### Adjusting strain along [110] under uniaxial stress to obtain a given uniaxial stress for TiCu (P4/nmm)

The aim is to find, by calculation with EAM in LAMMPS, the strain along [110] under uniaxial stress for which the uniaxial stress of TiCu (P4/nmm) equals -0.843 GPa within 0.200 GPa. Calculations are available at -1.5, -0.75, +0.75 and +1.5 % and at no other settings.

Starting at +1.5 % gives a value of 1.504 GPa.

With the current result too high, the next step follows from the fact that more stretching needs more tensile stress. That step is -0.75 %, and its value is -0.789 GPa. That is close enough to the target of -0.843 GPa, so no further run is needed.